For CuI (zinc blende), the task is to tune the share of I replaced by Cl until the lattice parameter a is 5.777 Å, within 0.030 Å. Each setting is calculated with PET-OMAD-S in UPET 0.3.1. The setup allows runs at 0, 25, 75 and 100 % only, and nothing in between.

The first run, at 0 %, gives 5.957 Å.

The first run already used the setting at the end of the range, and its value came out too high. Only settings on one side remain, so the next run used 25 %, which gave 5.795 Å. That result falls inside the tolerance, and the search ends after two runs.